Of 10 crystals that contain barium, we looked for one with a bulk modulus of 158 GPa to within 5 GPa, calculating the bulk modulus with MACE-MPA-0 in MACE for one candidate at a time.

Earlier calculations had given the formation energy for every candidate, as listed below.

| candidate | structure | formation energy (eV/atom) |
|---|---|---|
| BaGa2O4 | Cc | -2.3733 |
| BaSrTa2O6 | P4/mmm | -3.0050 |
| BaSr2Nb3O9 | P-3m1 | -2.9117 |
| Ba4S3O | Pm-3m | -2.0865 |
| BaSrAl8 | Cmmm | -0.2337 |
| BaGeO3 | P6_3mc | -2.3094 |
| BaSr2Ti3O9 | P-3m1 | -3.2666 |
| Ba2SnPbO6 | C2/m | -2.0808 |
| BaSr2Sn3O9 | P-3m1 | -2.3351 |
| Ba3ZnP2Te | P4/mmm | -1.0922 |

We relied on a trend seen earlier for crystals that contain barium, where those with a higher formation energy mostly had a lower bulk modulus. First, BaGeO3 was calculated and gave 50 GPa. The value fell short of the target, so we moved to a lower formation energy and took BaSr2Ti3O9 (-3.2666 eV/atom), which gave 174 GPa. A straight line through the last two results put the target at a formation energy of about -3.1431 eV/atom. Of those left, BaSrTa2O6 came nearest, at -3.0050 eV/atom, and gave 171 GPa. The result was above the target, so BaGa2O4 came next, at a higher formation energy of -2.3733 eV/atom. It gave 72 GPa. The linear estimate pointed to a formation energy of about -2.9220 eV/atom. Among the remaining candidates, BaSr2Nb3O9 was nearest with -2.9117 eV/atom, and it gave 165 GPa. The search ended without a match. Going by the results so far and the rule that guided the search, the wanted crystal should have had a formation energy between -2.9117 eV/atom and -2.3733 eV/atom, but none of the untried candidates fell in that range. The closest result was that of BaSr2Nb3O9, at 165 GPa.